At which biaxial strain in the (0001) plane does the minimum direct gap of GaSe (P6_3/mmc) come to 1.1 eV, within 0.1 eV? Calculations with LDA in FLEUR give the answer. Before these calculations, all structures had been relaxed with PBE+D3(BJ). Calculations are available only at the following settings: -2.25, -1.5, -0.75 and 0 %.

We start at −0.75 %, which gives 0.8 eV.

The result is below the target. A single run does not tell us the direction, so a second one follows at −2.25 %, giving 1.1 eV.

That is close enough to the target of 1.1 eV, and the search ends after two runs.